I wanted the biaxial strain in the (111) plane at which Mn2ZnTe4 (spinel) has a density of 5.903 g/cm³, to within 0.010 g/cm³. To find it, I ran PBE in GPAW 26.7.0. The only settings available for runs are -1.5, -0.75, 0, +0.75 and +1.5 %.

I started at 0 %, which gives 6.002 g/cm³. The result so far is too high. Since stretching a crystal usually lowers its density, I moved to +1.5 %, which gives 5.898 g/cm³. That is close enough to 5.903 g/cm³, so I ended the search here. Interpolated between runs, 5.903 g/cm³ falls at roughly +1.428 %.